Lattice parameter c of AlBN2 (P3m1) as a function of share of N replaced by P

Target: a lattice parameter c of 5.2780 Å (within 0.0700 Å) for AlBN2 (P3m1). The share of N replaced by P is varied and each setting is calculated with PET-OMat-S in UPET. Calculations are available only at 0, 25, 50, 75 and 100 %.

Starting at 100 %, the run gives 6.0182 Å.

Because the first run, at the end of the range, gave too high a value, all remaining candidates lie on one side. The next is 50 %, with a result of 5.3140 Å. With 5.3140 Å at 50 %, the result is within tolerance, and the search ends after two runs.